Calculations with PBEsol in GPAW were used to find the strain along [110] under uniaxial stress at which InP (zinc blende) attains a mean nearest-neighbour distance of 2.537 Å, within 0.001 Å. Results can be obtained at -2.25, -1.5, -0.75 and 0 %, and at no other settings.

Initially, a value of 2.542 Å was obtained at 0 %. The result up to this point was too high. This, together with the fact that stretching a crystal usually moves its atoms apart, led to −1.5 % being calculated next, and 2.532 Å was obtained.

According to a straight line through the two latest results, the target lies at about −0.75 %. At −0.75 %, the nearest possible setting, 2.537 Å was obtained. This lies within the tolerance, and the search was ended after three runs.